To establish the pressure at which the minimum optical phonon frequency of HfO2 (P4_2/nmc) equaled 112.44 cm⁻¹ to within 0.60 cm⁻¹, a series of PBEsol calculations was run in Quantum ESPRESSO. Only the settings 0, 2.5, 5 and 7.5 GPa were available for the calculations.

The starting point was 0 GPa, with a result of 101.48 cm⁻¹. Since the opening run at an outermost setting fell short of the target, the search continued on the one remaining side, with 2.5 GPa, which yielded 107.52 cm⁻¹.

A linear estimate based on the last two runs gave about 4.5 GPa, and the next calculation was made at the nearest setting, 5 GPa. It gave 110.71 cm⁻¹. A straight line through the last two runs reached the target at about 6.4 GPa. The nearest available setting, 7.5 GPa, gave 113.61 cm⁻¹. Between 5 GPa and 7.5 GPa, two adjacent settings, the result crossed the target of 112.44 cm⁻¹ without either value falling within the tolerance. The nearest result, 113.61 cm⁻¹, was obtained with 7.5 GPa. By linear interpolation, the target corresponded to about 6.5 GPa.